The target is a band gap of 2.4 eV, within 0.1 eV. The candidates are 9 crystals of space group Imma. They are calculated one after the other with r2SCAN in VASP 6.6.1. Before these calculations, the structures had been relaxed with PBEsol. The table lists the mean atomic mass of each candidate, which is already known:

\begin{tabular}{lr}
\hline
candidate & mean atomic mass (u) \\
\hline
TiCoCuO4 & 33.5 \\
MgZnGeO4 & 32.3 \\
CaZn2 & 56.9 \\
TiSnS4 & 49.1 \\
TiSnTe4 & 112.8 \\
TiSnSe4 & 80.4 \\
HfSnS4 & 70.9 \\
MgZnPt & 94.9 \\
CdAl2O4 & 32.9 \\
\hline
\end{tabular}

Among crystals of space group Imma, those with a higher mean atomic mass mostly have a smaller band gap. We use this trend to choose the next candidate.

1. CaZn2 is calculated first and gives 0.0 eV.
2. The result is below the target, so we pick a crystal with a lower mean atomic mass. This is MgZnGeO4, with 32.3 u. It yields 2.4 eV.

Its result lies within the tolerance of the target value, 2.4 eV. This crystal is the one sought.